Using VASP at the HSE06 level, we search for the thickness of a hydrogen-capped film with (110) faces at which the band gap of SiC (zinc blende) equals 2.75 eV within 0.03 eV. The geometries used here were obtained from an earlier relaxation with PBEsol. Calculations could be carried out only at 6.2, 7.7, 9.2 and 10.8 Å.

An initial calculation at 7.7 Å yields 3.03 eV. The result exceeds the target. As the direction of the dependence is not yet known, a further run at 9.2 Å is performed, yielding 2.98 eV. The direction was right but the step too small. A run at 10.8 Å, further along, gives 2.75 eV. This value lies within the tolerance, and the search therefore ends after three runs.